# Searching among crystals of space group I4/mmm for a given elastic constant C11

This search runs through 10 crystals of space group I4/mmm to find an elastic constant C11 of 50.98 GPa, allowing 10.00 GPa. Calculations with SevenNet-l3i5 in SevenNet are done for one crystal at a time.

Earlier calculations give the volume per atom for every candidate. The values are as follows.

| candidate | volume per atom (Å³) |
|---|---|
| Ca | 41.84 |
| FeCo2Ni | 10.63 |
| Cs2RbI3 | 57.94 |
| Co4NiGe10 | 14.85 |
| Y2AuO4 | 14.01 |
| Cs2CdF4 | 22.26 |
| Ag3W | 17.45 |
| Y2ScInN4 | 13.68 |
| Ti3C2N | 10.05 |
| AlCu2 | 12.69 |

In earlier results for crystals of space group I4/mmm, the volume per atom and the elastic constant C11 mostly move in opposite directions: a larger volume per atom comes with a lower elastic constant C11. The search uses this. Ti3C2N is calculated first and gives an elastic constant C11 of 477.89 GPa. A value above the target calls for a larger volume per atom. The choice is Cs2RbI3, whose volume per atom is 57.94 Å³, and its result is 11.49 GPa. This is too low, so a crystal with a smaller volume per atom is next: Ca, with 41.84 Å³. It gives 18.10 GPa. Since the value is too low, the search moves to a smaller volume per atom. Cs2CdF4, with 22.26 Å³, gives 56.64 GPa. The target was 50.98 GPa. This crystal meets it within the tolerance, so the search stops here.